# Share of Te replaced by Se required for a given longitudinal speed of sound of AlAgSiTe4 (I-4)

The share of Te replaced by Se is sought at which AlAgSiTe4 (I-4) has a longitudinal speed of sound of 3.471 km/s, with a tolerance of 0.020 km/s. Calculations with PBEsol in the unnamed plane-wave code decide the question. Calculations are available only at the following settings: 0, 25, 50, 75 and 100 %.

A first calculation at 75 % returns 3.569 km/s. Result above target, direction unknown. Second run at 50 %: 3.464 km/s.

The tolerance is met, and no further runs are needed. The search took two runs. Linear interpolation between the runs places the exact value of 3.471 km/s at about 51.7 %.